The aim is to find, among 15 crystals of space group Imm2, a crystal whose transverse speed of sound equals 2.406 km/s to within 0.100 km/s. Candidates are evaluated successively by SevenNet-l3i5 calculations with SevenNet 0.13.0. The following table gives the volume per atom of the candidates, taken from previous calculations.

```
candidate     volume per atom (Å³)
ZrSi2Ge2C                    18.82
SiGe9                        23.38
Al4AgAu3O8                   11.53
ZrHf3TiN5                    11.46
SrCaZr2O6                    13.96
CoNiCu                       10.94
Ga2In3As5                    27.21
TiTaWC3                      10.69
Pd3Rh5W                      14.82
Mg2Hg3Se5                    29.43
Ag7AuSn                      18.71
MgSc2ZnAl2O8                 11.00
In8Sb6AsP                    34.41
Ta4Si7Ge                     14.70
TaVN2                         9.94
```

For crystals of space group Imm2, prior data suggest that the volume per atom and the transverse speed of sound move in opposite directions: a larger volume per atom mostly coincides with a lower transverse speed of sound. This relation is used to guide the search. The search starts with TaVN2, which gives 3.250 km/s. This result is too high, so a crystal with a larger volume per atom is chosen next: Ag7AuSn, with a volume per atom of 18.71 Å³. It gives 1.149 km/s. From a straight line through the last two results, a volume per atom of about 13.46 Å³ is expected to meet the target. The remaining candidate nearest to this is SrCaZr2O6, at 13.96 Å³, giving 3.859 km/s. A linear estimate from the two most recent results suggests a volume per atom of approximately 16.51 Å³. The nearest remaining candidate is Pd3Rh5W, with 14.82 Å³, which yields 2.368 km/s. Accordingly, this is the crystal in question, and the search ends here.